To find the pressure at which the minimum direct gap of C (diamond) is 7.691 eV, within 0.004 eV, I ran a series of calculations with PBE0@PBE in GPAW. Before these calculations, the structures were relaxed with PBEsol. Runs are possible only at 0, 4, 8 and 12 GPa, so that is the set of settings to choose from.

I started at 0 GPa and got 7.635 eV. Since the starting run sat at the extreme end of the range and its result was already too low, the search could only move the other way. I tried 4 GPa next and got 7.663 eV. Drawing a straight line through the last two results puts the target at roughly 8.0 GPa. The closest setting I could use was 8 GPa, and there the result was 7.691 eV. Since this lies within the tolerance, the search was complete after three runs.